Which of the crystals that contain niobium meets an effective electron mass target

One candidate at a time, the effective electron mass is calculated with PBE in GPAW 26.7.0 until one of 9 crystals that contain niobium gives 0.88 mₑ within 0.02 mₑ.

Earlier calculations give the following band gap for the candidates.

| candidate | structure | band gap (eV) |
|---|---|---|
| TaNbS5 | Cm | 0.59 |
| LaNbO4 | Cmmm | 2.00 |
| NaLiNbSbS6 | R3 | 0.58 |
| NaSc2NbO6 | P4mm | 1.88 |
| Nb2S5 | Pbam | 0.32 |
| NbAsO5 | Pnma | 2.45 |
| BaNbCrPbO6 | F-43m | 0.87 |
| KNaTaNbO6 | Pmm2 | 1.88 |
| KNaNb2O6 | R3m | 2.57 |

The choice of candidate relies on earlier results for crystals that contain niobium, in which a larger band gap mostly came with a larger effective electron mass.

First candidate: NaLiNbSbS6, with an effective electron mass of 0.35 mₑ. Being below the target, this result points to a crystal with a larger band gap. KNaNb2O6, whose band gap is 2.57 eV, gives 0.94 mₑ. A straight line through the last two results puts the target at a band gap of about 2.37 eV. Nearest among those left: NbAsO5 (2.45 eV), giving 0.87 mₑ. This crystal meets the target within tolerance, found after three runs. End of search.